For 14 crystals of space group P-6m2, the question is which one has a mean nearest-neighbour distance of 2.00 Å, give or take 0.03 Å. The mean nearest-neighbour distance of each candidate is calculated in turn with PBE in GPAW. Known values of mean atomic mass for all candidates are listed here.

| candidate | mean atomic mass (u) |
|---|---|
| TaCr5N6 | 43.7 |
| Hf3GeSn2 | 140.9 |
| TaNbPC | 79.2 |
| Ti4TeSe3 | 69.5 |
| LiNi6P4 | 43.9 |
| Sc2Te2Se | 84.8 |
| HfVAlC | 67.1 |
| AlMoC2 | 36.7 |
| Zr4ZnGeC2 | 65.9 |
| TaV3C4 | 47.7 |
| MnCoRh6 | 91.4 |
| Co2NiSiGe | 55.5 |
| NiCu5 | 62.7 |
| Al9CdFeMo | 42.3 |

Guided by earlier results for crystals of space group P-6m2, the search assumes that a higher mean atomic mass mostly means a larger mean nearest-neighbour distance. For HfVAlC, the first candidate, the result is 2.32 Å. Too high. The search turns to AlMoC2, whose mean atomic mass of 36.7 u is lower, and finds 2.02 Å. AlMoC2 meets the target with 2.02 Å, close enough to 2.00 Å, after two runs.